At which pressure does the minimum direct gap of SrCaSn2O6 (P4/mmm) reach 2.73 eV, to within 0.02 eV? Calculations with PBEsol in the unnamed plane-wave code are used to find out. A run may be requested at 0, 1.5, 3 and 6 GPa, but not at any other setting.

A first calculation at 0 GPa yields 2.47 eV.

With the first run already at an end of the range and its value too low, there was just one direction left to go. Moving that way to 3 GPa gave 2.73 eV.

The result falls within the tolerance, so no further runs are needed. In all, two runs were made.